Our task is to find, among 10 crystals of space group Cm, a crystal whose minimum direct gap equals 1.486 eV within 0.030 eV. Calculations with r2SCAN+rVV10 in VASP are carried out for one candidate at a time. Earlier work has established the mean nearest-neighbour distance of all candidates. The values are as follows.

```
candidate   mean nearest-neighbour distance (Å)
Mo4Se7S                                   2.498
TiSn2Se3S3                                2.553
HfSn2Se3S3                                2.597
AlB2SbN2                                  1.656
ZnPb3Se2S2                                2.567
ZrSn2Se3S3                                2.604
Sn8TeO7                                   2.167
Cd4Te3S                                   2.685
AlSbP2                                    2.405
ZnPbSe2                                   2.506
```

The choice is guided by a tendency seen in earlier results for crystals of space group Cm: a larger mean nearest-neighbour distance mostly goes with a smaller minimum direct gap.

The first candidate is Mo4Se7S. Its minimum direct gap comes out as 1.349 eV.

The result falls short of the target. We therefore turn to AlSbP2, whose mean nearest-neighbour distance is smaller at 2.405 Å, and obtain 0.998 eV.

The result for AlSbP2 has moved away from the target, contrary to the rule of thumb. Evidently the mean nearest-neighbour distance is not all that determines the outcome. The search continues. As the result is too low, we proceed to Sn8TeO7, whose mean nearest-neighbour distance of 2.167 Å is smaller. The calculation gives 1.485 eV.

This meets the requirement, and the search is complete after three runs.